**TiAl2Bi3O9 (P4/mmm): pressure for a specified volume per atom**

The pressure that brings the volume per atom of TiAl2Bi3O9 (P4/mmm) to 10.555 Å³ ± 0.030 Å³ is sought, using PBEsol in VASP. The available settings are limited to 0, 4, 8 and 12 GPa. No other values can be run.

Run 1 is at 0 GPa: 11.160 Å³. The value is too high. Since pressure lowers the volume per atom, the next run uses 8 GPa, which gives 10.741 Å³. The last two runs, joined by a straight line, meet the target at roughly 11.6 GPa. The next run is at 12 GPa: 10.560 Å³. With this result inside the tolerance, the search ends. It took three runs.

The table below lists all runs described above, in the order in which they were made.

```json
[
  {"pressure (GPa)": 0, "volume per atom (Å³)": 11.160},
  {"pressure (GPa)": 8, "volume per atom (Å³)": 10.741},
  {"pressure (GPa)": 12, "volume per atom (Å³)": 10.560}
]
```